This brief seeks the thickness of a film with (10-10) faces that brings the mean nearest-neighbour distance of Nb2C (CdI2 type) to 2.170 Å within 0.002 Å, using PET-OMat-S in UPET 0.3.1. No settings other than 5.4, 8.1, 10.8 and 13.6 Å are available for calculation.

The first run, at 8.1 Å, gives 2.159 Å. As the value is too low and the direction is not yet known, the next run is at 13.6 Å. It yields 2.176 Å. With the target bracketed by 8.1 Å and 13.6 Å, the next run is at 10.8 Å, which gives 2.169 Å. The result is close enough to the target, and no further runs are needed.